Finding the share of Cu replaced by Ag that gives CuPSe (Pnma) a chosen lattice parameter b

Using VASP 6.6.1 with r2SCAN, we search for the share of Cu replaced by Ag giving CuPSe (Pnma) a lattice parameter b of 3.65 Å, within 0.01 Å. Any run has to use one of 0, 25, 50, 75 and 100 %.

First, at 50 %: 3.69 Å. This lies above the target. A second run at 25 % sets the direction and gives 3.71 Å. From a straight line through the two latest results, the target should lie near 100 %. The closest setting, 100 %, gives 3.65 Å. This lies within the tolerance of the target, so the search ends after three runs.